# Selection among crystals with the Heusler structure by minimum optical phonon frequency

This search looks for a crystal with a minimum optical phonon frequency of 183.19 cm⁻¹, within 5.00 cm⁻¹, among 9 crystals with the Heusler structure. Each candidate is calculated separately with PBE as implemented in the unnamed code. The following table lists the mean atomic mass, already known, for each candidate.

| candidate | mean atomic mass (u) |
|---|---|
| TiMn2Mo | 63.42 |
| Al2CoNi | 42.90 |
| Li2TiAl | 22.18 |
| TiCr2Mo | 61.95 |
| VCo2Si | 49.22 |
| Ni2AgSn | 85.99 |
| Co2RuSi | 61.76 |
| NbNiMo2 | 85.87 |
| VNi2Sb | 72.52 |

Among crystals with the Heusler structure, a higher mean atomic mass has in earlier results mostly gone with a lower minimum optical phonon frequency, and the choice is made accordingly.

The first calculation, for TiMn2Mo, gives 222.75 cm⁻¹.

This is above the target, so a crystal with a higher mean atomic mass is taken next: NbNiMo2, with a mean atomic mass of 85.87 u. It gives 100.29 cm⁻¹.

The last two results, taken on a straight line, reach the target at a mean atomic mass of approximately 70.67 u. The candidate closest to this value is VNi2Sb (72.52 u), for which the result is 102.90 cm⁻¹.

The search concludes with no crystal identified. By the guiding rule and the values obtained in three runs, the mean atomic mass of the wanted crystal should lie between 63.42 u and 72.52 u. Among the candidates not yet tried, none has a mean atomic mass in that range. Of the results, TiMn2Mo came closest, at 222.75 cm⁻¹.